We look for the crystal among 9 crystals that contain lead whose band gap is 4.85 eV, within 0.20 eV, and calculate the band gap of one candidate at a time with GLLB-SC in GPAW. A prior relaxation with PBEsol supplies the crystal structures for these calculations. The table below lists the mean atomic mass of each candidate, which is already known.

\begin{tabular}{lrr}
\hline
candidate & structure & mean atomic mass (u) \\
\hline
Pb2SeS & P3m1 & 131 \\
PbF2 & fluorite & 82 \\
Mg3PbTe2Se2 & Cm & 87 \\
Sr3PbSe4 & Pm-3m & 98 \\
Pb2SeS & P4/nmm & 131 \\
BaPbC2S2N2Cl2 & Pm & 53 \\
MgPb4SeS4 & Cm & 106 \\
Pb2SeS & C2/m & 131 \\
Zn3PbTe2Se2 & Cm & 102 \\
\hline
\end{tabular}

The choice follows a trend from earlier results for crystals that contain lead: those with a higher mean atomic mass mostly have a smaller band gap.

A calculation for Sr3PbSe4, the first candidate, yields 2.20 eV.

Since the value is too low, the search moves to BaPbC2S2N2Cl2, whose mean atomic mass is lower at 53 u. Its result is 4.74 eV.

This meets the target of 4.85 eV, so this crystal is the one sought.